In this part we want to find the biaxial strain in the (001) plane at which the strain normal to the plane of TiSi3C4 (P-4m2) reaches 0.7 %, within 0.2 %. To answer this we ran calculations with PBEsol in Quantum ESPRESSO. Only the settings -2, -1, +1 and +2 % were possible for the runs.

The run at -2 % comes out at 1.6 %.

So far the value is too high. We know that a crystal that is stretched in a plane usually gets thinner across it, so the next step was +1 %, which gave -0.8 %.

The linear estimate from the last two runs is about -0.9 %. We used -1 %, the nearest available setting, which gives 0.8 %.

This is close enough to 0.7 %, and we are done after three runs.

For reference, the following table collects every run described above in the order they were done.

```json
[
  {"strain (%)": -2, "normal strain (%)": 1.6},
  {"strain (%)": 1, "normal strain (%)": -0.8},
  {"strain (%)": -1, "normal strain (%)": 0.8}
]
```